## Searching crystals of space group F-43m that contain iridium for a chosen shear modulus

This example searches 10 crystals of space group F-43m that contain iridium for a shear modulus of 87 GPa, within 2 GPa. Using UPET with PET-OMat-S, we calculate the candidates one by one. The table below lists the formation energy of each candidate, taken from earlier calculations.

| candidate | formation energy (eV/atom) |
|---|---|
| ZrTiIrMo | -0.54 |
| AlCoNiIr | -0.31 |
| YScIr4 | -0.78 |
| GdScIr4 | -0.76 |
| LaScIr4 | -0.68 |
| ScZrIr4 | -0.73 |
| AlCoCuIr | -0.27 |
| ZrHgIr4 | -0.20 |
| TiTaIrMo | -0.57 |
| ZrGaIr4 | -0.29 |

The choice is guided by earlier results for crystals of space group F-43m that contain iridium. In these, a higher formation energy mostly comes with a lower shear modulus. Our first choice is ZrGaIr4, and its shear modulus turns out to be 39 GPa. Below the target: a lower formation energy is needed, and YScIr4, at -0.78 eV/atom, gives 88 GPa. With this result the search ends: this crystal is the one that was looked for.